# Looking through films that contain gold for a given maximum atomic spin moment

Which of these 12 films that contain gold has a maximum atomic spin moment of 4.16 μB, within 0.10 μB? We find out by running r2SCAN in VASP 6.6.1 on one candidate at a time. We take the crystal structures as relaxed beforehand with PBEsol, and compute everything here on top of them. From earlier calculations we already have the density of states near the Fermi level of each candidate, and we put them in a table.

| candidate | crystal structure | film | DOS within 0.2 eV of the Fermi level (states/eV per atom) |
|---|---|---|---|
| Ni2Au(0001) | – | 12 Å, Au at the surface | 1.15 |
| Gd10Y5Au3Te12(001) | – | 9 Å, Gd at the surface | 0.49 |
| NdAu2Si2(100) | I4/mmm | 4.3 Å | 0.80 |
| HfMnAu(001) | – | 12 Å, Mn at the surface | 0.50 |
| TiAu(110) | – | 7 Å, Au at the surface | 0.84 |
| MnAu2(001) | I4/mmm | 4.3 Å | 0.28 |
| TiAu2(001) | I4/mmm | 4.2 Å | 0.78 |
| Ti3Au4Hg2(001) | – | 13 Å, Hg at the surface | 0.49 |
| Ti3Au2Pt(110) | – | 7 Å, Pt at the surface | 0.92 |
| Ni3Au2(0001) | – | 10 Å, Au at the surface | 0.93 |
| Ni2Au3(111) | – | 12 Å, Ni at the surface | 0.49 |
| MnAu4(110) | I4/m | 9.1 Å | 0.29 |

Here the density of states near the Fermi level helps us. For films that contain gold, earlier results show that a higher density of states near the Fermi level mostly means a smaller maximum atomic spin moment, so we pick candidates accordingly.

Our first calculation, for Ni2Au3(111), gives a maximum atomic spin moment of 0.94 μB.

Too low. We move to a lower density of states near the Fermi level and take MnAu2(001), whose density of states near the Fermi level is 0.28 states/eV per atom. It gives 4.29 μB.

The linear estimate from our last two results points to a density of states near the Fermi level of about 0.29 states/eV per atom. We take MnAu4(110), nearest at 0.29 states/eV per atom, and get 4.23 μB.

That matches what we want, so this crystal is our answer.